Finding a target band gap among crystals of space group Pm that contain nitrogen

This part of the data set asks which of 11 crystals of space group Pm that contain nitrogen has a band gap of 2.16 eV, within 0.09 eV. The band gap is calculated for one candidate at a time with PBEsol in CP2K. The crystal structures had been relaxed with PBE before these calculations were made.

The table below lists the mean atomic mass of each candidate, which was known before the search began.

<table>
<tr><th>candidate</th><th>mean atomic mass (u)</th></tr>
<tr><td>Si5PbN8</td><td>32.8</td></tr>
<tr><td>Si3Ge2SnN8</td><td>32.9</td></tr>
<tr><td>Hf2Ti3Mo3N8</td><td>56.3</td></tr>
<tr><td>Y4Sc2AlInN8</td><td>43.7</td></tr>
<tr><td>HfSi2N4</td><td>41.5</td></tr>
<tr><td>HfSi4GeN8</td><td>34.0</td></tr>
<tr><td>HfSi5N8</td><td>30.8</td></tr>
<tr><td>Ge5SnN8</td><td>42.4</td></tr>
<tr><td>ZrSi5N8</td><td>24.6</td></tr>
<tr><td>Si5GeN8</td><td>23.2</td></tr>
<tr><td>Si4GeSnN8</td><td>29.7</td></tr>
</table>

Among crystals of space group Pm that contain nitrogen, earlier results suggest that the band gap mostly falls as the mean atomic mass rises. The search uses this to choose the next candidate. The search begins with Y4Sc2AlInN8, which gives 0.54 eV. To bring the result up, the search picks a crystal with a lower mean atomic mass: Si4GeSnN8 (29.7 u). It gives 2.78 eV. Drawing a straight line through the last two points gives a mean atomic mass of roughly 33.6 u for the target, and the nearest remaining candidate, HfSi4GeN8 (34.0 u), yields 2.59 eV. A linear estimate from the last two results places the target near a mean atomic mass of 43.7 u. The closest remaining candidate is Ge5SnN8, at 42.4 u. It gives 1.31 eV. That is below the target. The next candidate therefore has a lower mean atomic mass: HfSi2N4, at 41.5 u, which gives 2.18 eV. This crystal meets the target of 2.16 eV, which ends the search.